Reaching a target volume per atom in MoSi2 (I4/mmm) by adjusting the pressure

Which pressure gives MoSi2 (I4/mmm) a volume per atom of 13.11 Å³, within 0.02 Å³? Calculations with PET-OMAD-S, carried out in UPET 0.3.1, settle this. Runs can be carried out at 0, 2.5, 5 and 7.5 GPa, and at no other setting.

Starting at 0 GPa, the calculation returns 13.27 Å³. Because pressure lowers the volume per atom, the search can respond to a value that is too high in a definite way. It continues with 2.5 GPa. That run gives 13.11 Å³. With this value the target is reached within the tolerance. The search is complete.